Tuning the lattice parameter c of Al3GaTe4 (I422) by pressure

The aim is to find the pressure at which the lattice parameter c of Al3GaTe4 (I422) reaches 6.4849 Å, within 0.0080 Å. Calculations with PBEsol in VASP are used to answer this. Runs can be carried out at 0, 1.5, 3 and 6 GPa, and at no other settings.

For the first run, at 0 GPa, the value obtained is 6.5840 Å. Given that pressure usually shortens the lattice parameters, and that the present value is too high, the setting 1.5 GPa follows. Its result is 6.5333 Å. From a straight line through the latest two points, the target is expected at about 2.9 GPa. The next run therefore uses 3 GPa, the closest available setting, and yields 6.4894 Å. After three runs, the setting 3 GPa yields 6.4894 Å, which meets the target of 6.4849 Å.

The runs described above are listed below in the order in which they were carried out.

```
pressure (GPa)	c (Å)
0	6.5840
1.5	6.5333
3	6.4894
```